Biaxial strain in the (001) plane as a route to a target band gap in BaTi2PbO6 (P4/mmm)

The question is at which biaxial strain in the (001) plane the band gap of BaTi2PbO6 (P4/mmm) reaches 1.864 eV, within 0.007 eV. Calculations with PBE in VASP 6.6.1 answer it. Structural relaxation preceded these calculations and used PBEsol. Calculations are available only at -2.25, -1.5, -0.75 and 0 %, so the answer must be chosen from these settings.

At 0 %, the starting point, the result is 1.901 eV. The opening run, at the outermost setting, returned a value that is too high. The remaining candidates all lie on one side of it, so −1.5 % follows, with a result of 1.816 eV. From a linear estimate based on the last two runs, the target should lie near −0.65 %. The run at −0.75 %, the nearest available setting, gives 1.868 eV. This meets the target of 1.864 eV within the tolerance, and no further runs are needed.